# Tuning the density of BN (P-6m2) by changing the biaxial strain in the (0001) plane

We searched for the biaxial strain in the (0001) plane at which BN (P-6m2) had a density of 2.166 g/cm³, allowing a deviation of 0.006 g/cm³. All runs used GFN1-xTB in tblite 0.8.0. We could only run calculations at -1.6, -0.8, 0, +0.8 and +1.6 %, so we limited the search to these settings.

As a starting point we chose −0.8 %. The result was 2.260 g/cm³. At this point the value was too high. We knew that stretching a crystal usually lowers its density, so we chose +0.8 % as the next setting, on the side that this pointed to. It gave 2.193 g/cm³. A straight line through the last two runs reached the target at about +1.44 %. The nearest setting available was +1.6 %, which gave 2.164 g/cm³. The value lay within the tolerance, and the search was complete after three runs.